The question addressed here is which of 10 crystals of four elements has an electronic permittivity of 3.8, within 0.2. The electronic permittivity is calculated with LDA in VASP for one candidate at a time. The crystal structures used in these calculations had previously been relaxed with r2SCAN.

As a starting point, the table below collects the band gap of each candidate, as obtained in earlier calculations.

| candidate | structure | band gap (eV) |
|---|---|---|
| Sr2TaAlO6 | Fm-3m | 3.548 |
| K2TaNbO6 | Fm-3m | 1.687 |
| CaAlAsO | P6_3mc | 2.009 |
| Mg2GeSnP4 | I-4 | 1.403 |
| MgCdSi2P4 | I-4 | 1.364 |
| Ba2CdSe2F2 | P-4m2 | 1.684 |
| ScInW2O8 | P-3m1 | 3.283 |
| Th2SiGeO8 | I-4m2 | 4.345 |
| HfZn2SiO6 | R3 | 3.440 |
| BaYSe2F | P4/mmm | 1.426 |

The choice of candidates is guided by earlier results for crystals of four elements, in which the electronic permittivity is mostly lower where the band gap is larger.

1. The first crystal calculated is HfZn2SiO6, which gives 4.5.
2. The result is too high, so a candidate with a larger band gap is needed, and Sr2TaAlO6, at 3.548 eV, gives 4.4.
3. With the value too high, the next choice is Th2SiGeO8, which has a larger band gap of 4.345 eV and gives 3.9.

This is accordingly the crystal that the search set out to find.